Among 11 films with (100) faces, one with an ionisation energy within 0.09 eV of 5.74 eV is sought. Calculations are performed with PBE in Quantum ESPRESSO 7.5 for a single candidate at a time.

Values of the band gap from earlier calculations are listed below for all candidates.

```
candidate        crystal structure    film  band gap (eV)
Zn2CdO3(100)                    C2  10.2 Å           0.74
RbCuTe(100)                 P4/nmm  11.8 Å           0.57
Sc2Al3GaN6(100)               C2/m   9.1 Å           0.84
CdHg4Te5(100)                I-4m2   7.1 Å           0.75
Sc5GaN6(100)                  C2/m  13.5 Å           0.27
Zn4BeSe5(100)                I-4m2   4.0 Å           2.49
Ge3SnPb2(100)                I-4m2   4.5 Å           0.32
Mg2SiSnN4(100)                 I-4   4.7 Å           0.73
LuTiClO3(100)                 C2/m   9.5 Å           2.59
SrZnPF(100)                 P4/nmm   6.1 Å           0.76
AlFeF5(100)                   Immm   7.2 Å           0.18
```

Since earlier results for films with (100) faces show a higher ionisation energy mostly where the band gap is larger, the candidates are chosen with this in view.

For Sc5GaN6(100), the first candidate, the ionisation energy comes out as 3.52 eV.

As the result falls short of the target, the next candidate should have a larger band gap. Zn4BeSe5(100), at 2.49 eV, is chosen and yields 5.76 eV.

It is thus the crystal that was sought, and the search ends here.